The question here is at which biaxial strain in the (010) plane the volume per atom of AlGa4P5 (Imm2) reaches 20.710 Å³, to within 0.020 Å³. We answer it with PBE calculations in VASP. We can run calculations at -1.5, -1, -0.5 and 0 % and at no other settings.

We start at 0 %, which gives 20.854 Å³.

The current value is too high. It is known that stretching a crystal usually gives it more volume, so −1 % is the sensible next step. The run at −1 % gives 20.551 Å³.

On a straight line through the two most recent points, the target would be met at about −0.48 %. The closest available setting, −0.5 %, gives 20.701 Å³.

This meets the target of 20.710 Å³ within the tolerance, so no further runs are needed.